# Finding the biaxial strain in the (0001) plane that gives MoSe2 (P6_3/mmc) a desired density

Using UPET with PET-MAD-S 1.6+D3(BJ), we looked for the biaxial strain in the (0001) plane at which MoSe2 (P6_3/mmc) attains a density of 6.949 g/cm³, accepting results within 0.020 g/cm³. Runs are available at -4.5, -3, -1.5 and 0 % and at no other settings.

Our first calculation was done at 0 %. It yields 6.781 g/cm³. The value so far is too low. Since stretching a crystal usually lowers its density, the next run moved to -3 %, which gave 7.118 g/cm³. Following a straight line through the two most recent runs, we expect the target around -1.5 %. At -1.5 %, the nearest available setting, we obtain 6.952 g/cm³. This is close enough to 6.949 g/cm³ to satisfy the tolerance, and the search stops at this point.